Question: at which share of Sb replaced by Bi does the lattice parameter a of Ca4Sb2O (I4/mmm) reach 4.7490 Å, within 0.0030 Å? Calculations with SevenNet-0 in SevenNet 0.13.0 answer it. The calculations can be done at 0, 25, 50, 75 and 100 % and at no other setting.

The first run is at 75 %. It gives 4.7661 Å. Too high. A single run cannot tell which way to go. The next run is at 100 %: 4.7860 Å. The last two runs define a straight line. It hits the target near 54 %. The run at 50 %, the nearest setting, gives 4.7504 Å. The tolerance is met. The search stops here.